The task is to find the biaxial strain in the (001) plane at which FeF3 (ReO3 type) has a mean nearest-neighbour distance of 1.951 Å. A result within 0.001 Å counts. We use PBEsol in GPAW. We can only run the calculation at a fixed set of settings. These are -0.8, 0, +0.8 and +1.6 %.

We begin with a run at 0 %. It returns 1.941 Å.

So far the value is too low. Since stretching a crystal usually moves its atoms apart, the search moves to +1.6 %. That run gives 1.953 Å.

Now the target is bracketed. It falls between the values at 0 % and +1.6 %. We run at +0.8 %, in between. The result is 1.947 Å.

None of the settings gives a result within the tolerance. The target of 1.951 Å is bracketed by the neighbours +0.8 % and +1.6 %. Of these, +1.6 % comes closest, with 1.953 Å. If we join the two results by a straight line, the target sits at about +1.33 %.

The runs above are summarised below. Read the table from top to bottom to follow the order of work.

| strain (%) | mean nearest-neighbour distance (Å) |
|---|---|
| 0 | 1.941 |
| 1.6 | 1.953 |
| 0.8 | 1.947 |